Identifying a crystal with a target formation energy among crystals that contain hafnium

We sought, among 13 crystals that contain hafnium, a crystal with a formation energy of -3.010 eV/atom to within 0.100 eV/atom. Candidates were calculated one after another with PBE using CP2K. As a starting point, the table below lists the mean nearest-neighbour distance of each candidate as obtained in earlier calculations.

| candidate | structure | mean nearest-neighbour distance (Å) |
|---|---|---|
| HfPtSi2 | Pmma | 2.57 |
| MgHf2O5 | Cmcm | 2.01 |
| Zr4HfNb2N7 | C2/m | 2.25 |
| Hf2ZnHgO6 | R-3 | 2.06 |
| Zr4HfN5 | C2/m | 2.27 |
| Zr4Hf3Pb | Pmm2 | 3.15 |
| HfMoSi | P3m1 | 2.54 |
| HfSi2Ge3 | P3m1 | 2.47 |
| ZrHfN2 | Cm | 2.25 |
| HfWCN | P3m1 | 2.21 |
| HfSiO4 | P2 | 1.72 |
| Hf2N2O | Cmc2_1 | 1.97 |
| Hf4Co7Ge6 | Im-3m | 2.52 |

Earlier results for crystals that contain hafnium show that those with a larger mean nearest-neighbour distance mostly have a higher formation energy. This trend was used to guide the choice among the candidates.

For ZrHfN2, the first candidate, the calculation yields -1.847 eV/atom.

Since the result is too high, Hf2N2O, whose mean nearest-neighbour distance is smaller at 1.97 Å, was calculated next, giving -2.154 eV/atom.

With the value above the target, the search moved to HfSiO4, a crystal with a smaller mean nearest-neighbour distance (1.72 Å), which gives -3.029 eV/atom.

The result lies within the tolerance, and this crystal is therefore the one sought.